**Finding the share of O replaced by S that gives LaCO (C2/m) a target electronic permittivity**

This search looks for the share of O replaced by S at which LaCO (C2/m) reaches an electronic permittivity of 5.94, within 0.10. I ran the calculations with PBEsol in the unnamed plane-wave code. Only the settings 0, 25, 50, 75 and 100 % are open to me for calculations.

The first run, at 25 %, gave 5.19. With the value too low and only one run done, I chose 75 % as a probe. It gave 6.21. Since 25 % and 75 % bracket the target, I tried 50 %, between them, and got 5.50. I found no setting that gives 5.94 within the tolerance. The settings 50 % and 75 % are adjacent, and their results lie on either side of the target without reaching it. Of the two, 75 % comes closest with 6.21. Interpolating linearly, the target would be reached at about 65 %.